Which of the crystals that contain cadmium has the band gap I want?

The question now is which of 9 crystals that contain cadmium has a band gap of 1.3 eV, to within 0.1 eV. I calculate the band gap with PBE+D3(BJ) in GPAW 26.7.0, one candidate at a time. The geometries used here come from an earlier relaxation with PBE, which is a different method.

Each candidate comes with a known mean atomic mass, given in this table.

```
candidate	structure	mean atomic mass (u)
MgCdTeS	R3m	74.1
CdSiGeSnO7	P1	40.3
MgZnCdS3	P3m1	49.7
Mg2Cd2TeSe3	P3m1	79.7
HgCdSe2	P3m1	117.7
CdZnS2	P3m1	60.5
MgZnCdSe3	P3m1	73.2
CdCu2SnTe4	I-42m	108.6
MgZnCdTe3	P3m1	97.5
```

Among crystals that contain cadmium, a higher mean atomic mass has mostly gone with a smaller band gap in earlier results, so I let that steer the search.

For Mg2Cd2TeSe3, the first candidate, I find 0.9 eV.

The result is too low. The next candidate should have a lower mean atomic mass, so I take CdZnS2, with 60.5 u, and obtain 1.3 eV.

The result lies within the tolerance of the target, which makes this the crystal I wanted.